The maximum zone-centre phonon frequency without LO shift across crystals with the cubic perovskite structure: finding a match

Which of 9 crystals with the cubic perovskite structure has a maximum zone-centre phonon frequency without LO shift of 94.83 cm⁻¹, give or take 20.00 cm⁻¹? To answer this, we calculate the maximum zone-centre phonon frequency without LO shift of one candidate after another, using SevenNet-0 in SevenNet 0.13.0. The mean atomic mass of every candidate is known in advance and is given in the following table.

```
candidate  mean atomic mass (u)
LuCuO3                    57.30
PbTiO3                    60.61
CaNbO3                    36.20
BaSnO3                    60.81
CsNbSe3                   92.55
CsTlI3                   143.60
ScFeS3                    39.40
TaHgO3                    85.91
LaFeS3                    58.19
```

We can guide the search with a trend seen in earlier results for crystals with the cubic perovskite structure: where the mean atomic mass is higher, the maximum zone-centre phonon frequency without LO shift is mostly lower. The first candidate is ScFeS3, and the calculation gives 522.50 cm⁻¹. Because the value is above the target, we look for a higher mean atomic mass and take CsNbSe3 (92.55 u). Its result is 115.02 cm⁻¹. Too high. A crystal with a higher mean atomic mass should bring us closer, so we try CsTlI3 with 143.60 u, which gives 88.39 cm⁻¹. The search among the crystals is complete, since this one meets the target of 94.83 cm⁻¹.